The hunt for a set formation energy among crystals of space group Cm that contain selenium

Calculations with r2SCAN in VASP 6.6.1 are made one candidate at a time, to find which of 10 crystals of space group Cm that contain selenium has a formation energy of -0.3860 eV/atom, within 0.0300 eV/atom.

For every candidate, the mean atomic mass is known in advance, as follows.

| candidate | mean atomic mass (u) |
|---|---|
| Zn3HgSe2S2 | 77.3 |
| Sn2Bi2Se5 | 116.7 |
| Li3AlGa2Se3S3 | 43.4 |
| Zn7Te5SeS | 86.2 |
| In2Se2S | 83.9 |
| Al2Se2S | 48.8 |
| Cu6SeS5 | 51.7 |
| Sn4Se5S3 | 80.5 |
| Ag2HgSiTe2SeO | 99.3 |
| Ga2Se2S | 65.9 |

Previous results offer a hint for crystals of space group Cm that contain selenium: where the mean atomic mass is higher, the formation energy is mostly higher too.

Starting with Sn4Se5S3, the calculation gives -0.4421 eV/atom.

Since the value is below the target, Zn7Te5SeS follows, its mean atomic mass of 86.2 u being higher. It returns -0.6368 eV/atom.

That result for Zn7Te5SeS does not fit the rule of thumb, showing that more than mean atomic mass is at play. More candidates remain to be tried. To bring the value up, a crystal with a higher mean atomic mass is chosen: Ag2HgSiTe2SeO, at 99.3 u. It gives -0.4416 eV/atom.

To bring the value up, a crystal with a higher mean atomic mass is chosen: Sn2Bi2Se5, at 116.7 u. It gives -0.3854 eV/atom.

That matches the target of -0.3860 eV/atom, so this crystal is the one sought.